The question was which of 12 crystals of space group C2 that contain chlorine had a band gap of 0.974 eV, within 0.100 eV. The band gap was calculated for one candidate at a time with PBE+D3(BJ) in VASP.

The volume per atom of each candidate, known from earlier calculations, was as follows.

| candidate | volume per atom (Å³) |
|---|---|
| NiOsCl6 | 22.083 |
| TaNbCl8 | 24.460 |
| LuYCl6 | 29.119 |
| Zn2GeP2Cl2 | 22.244 |
| SiPbCl6 | 28.033 |
| NiIrCl6 | 21.587 |
| TiCdCl6 | 25.533 |
| NiRuCl6 | 21.702 |
| NiRhCl6 | 21.236 |
| AlGaCl6 | 22.817 |
| Nb2BiSbCl16 | 28.695 |
| SiGeAs2Cl2 | 29.284 |

Earlier results for crystals of space group C2 that contain chlorine showed that those with a larger volume per atom mostly had a larger band gap, and this guided the choice of candidates.

1. The calculation for TiCdCl6, the starting candidate, gave 1.884 eV.
2. Since the value exceeded the target, the next candidate was TaNbCl8, with a smaller volume per atom of 24.460 Å³. Its result was 1.007 eV.

With this result the crystal sought was found, and no further candidates were calculated.